I wanted to find the isotropic strain at which HfN (rock salt) has a pressure of 14.1 GPa (tolerance 2.0 GPa), so I ran the unnamed code with LDA at several settings. Of all the settings, only -3, -2.5, -2, -1.5, -1, -0.5, +0.5, +1, +1.5, +2, +2.5 and +3 % are open to me for runs.

At -1 %, the first result was 9.7 GPa.

The last result was too low, and since compressing the lattice raises the pressure, -2.5 % was the sensible next setting. That run gave 26.9 GPa.

The last two runs, joined by a straight line, point to about -1.38 %. I went with -1.5 %, the closest I could do, which gave 15.0 GPa.

This meets the target of 14.1 GPa within the tolerance, and I ended the search after three runs.